### Search over biaxial strain in the (0001) plane for a set Fermi velocity of Y (hcp)

The Fermi velocity of Y (hcp) should come to 2.63 ×10⁵ m/s (tolerance 0.01 ×10⁵ m/s). The biaxial strain in the (0001) plane is varied, and each setting is calculated with r2SCAN in GPAW. Runs can be done only at -2, -1, 0, +1 and +2 %.

Run 1, at 0 %, yields 2.79 ×10⁵ m/s. Since the value is too high and the trend is unknown, a test run follows at +2 %: 2.89 ×10⁵ m/s. Straight-line estimate: −3.2 %. The run at −2 %, nearest to it, yields 2.64 ×10⁵ m/s. Target reached, and the search ends after three runs.